### Finding the pressure at which H2SeO3 (P1) reaches a target mean nearest-neighbour distance

The question addressed here is the pressure needed for the mean nearest-neighbour distance of H2SeO3 (P1) to reach 1.2073 Å within 0.0006 Å. It is answered by r2SCAN+D3(BJ) calculations run in VASP. Calculations are available only at 0, 2, 4 and 6 GPa.

At 2 GPa, the starting point, the value is 1.2089 Å. It is known that pressure usually brings the atoms closer together. Given a result that is too high, the search continued with 4 GPa, which gave 1.2060 Å. Between 2 GPa and 4 GPa no further setting is available, and neither of their results lies within the tolerance of the target value. The target, 1.2073 Å, would be reached at about 3.1 GPa on a straight line between them. The closest result is that of 4 GPa, 1.2060 Å.